Worked example: the strain along [0001] under uniaxial stress at which BN (wurtzite) reaches a given transverse strain

Here the strain along [0001] under uniaxial stress is varied until the transverse strain of BN (wurtzite) lies within 0.02 % of 0.19 %. Every run uses r2SCAN and the unnamed program. The settings at which a run can be made are -3, -1.5, +1.5 and +3 %, and none besides.

A first calculation at +3 % yields -0.15 %. It is known that a crystal that is stretched in one direction usually shrinks across it. With the present result too low, that points us towards -1.5 %, and the calculation there gives 0.08 %. A straight line through the last two runs reaches the target at about -3.7 %. The nearest available setting is -3 %, which gives 0.18 %. This lies within the tolerance, so we are finished after three runs.